For GaInO3 (R-3), the biaxial strain in the (0001) plane that brings the mean nearest-neighbour distance to 1.9905 Å within 0.0020 Å was sought through calculations with PET-OMAD-S+D3(BJ) in UPET. No settings other than 0, +1.2, +2.4 and +3.6 % can be used in the calculations.

The first run, at 0 %, gave 1.9778 Å.

Because stretching a crystal usually moves its atoms apart, a value that is too low indicates on which side the next setting should lie. Accordingly, +1.2 % was tried, with a result of 1.9901 Å. The value agrees with the target of 1.9905 Å within the tolerance, and the search was therefore stopped after two runs.